### Finding the biaxial strain in the (001) plane that gives CoSi (P2_13) the wanted density

At which biaxial strain in the (001) plane does the density of CoSi (P2_13) reach 6.924 g/cm³, within 0.020 g/cm³? We answer this with WC calculations in Quantum ESPRESSO. We can run the calculations only at -4.5, -3, -1.5 and 0 %.

At 0 %, the first calculation yields 6.809 g/cm³.

So far the result is too low. We know that stretching a crystal usually lowers its density, so the next run uses −3 % and gives 7.049 g/cm³.

From the last two runs, a linear estimate gives about −1.4 %. The nearest setting we can use is −1.5 %, and it gives 6.932 g/cm³.

With this result inside the tolerance, the search is complete.